### Tuning Y4Zr3HfO14 (R-3m) to a chosen mean nearest-neighbour distance by varying the biaxial strain in the (0001) plane

This search asks which biaxial strain in the (0001) plane gives Y4Zr3HfO14 (R-3m) a mean nearest-neighbour distance of 2.139 Å, within 0.002 Å. The calculations are done with r2SCAN in VASP. Runs can be done at -3, -1.5, 0, +1.5 and +3 %, but not at any setting in between or beyond.

At 0 %, the first result is 2.126 Å.

The value we have is too low, and we know that stretching a crystal usually moves its atoms apart. That points us to +1.5 %. This run gives 2.135 Å.

The direction was right, but the step fell short. Continuing to +3 % gives 2.139 Å.

That meets the target of 2.139 Å. The search is complete after three runs.